The question is simple: for which biaxial strain in the (0001) plane does the in-plane stress of Si5Sn (P3m1) come to −3.73 GPa, within a margin of 0.40 GPa? Calculations with PBEsol in VASP supply the answer. Only certain settings are open to the calculations here, namely -2.4, -1.2, +1.2 and +2.4 %.

The opening run is made at −1.2 % and returns −2.11 GPa. So far the value is too high. Since more stretching needs more tensile stress, the next setting to try is −2.4 %, which gives −3.96 GPa. The result is within the tolerance, so the search finishes after two runs.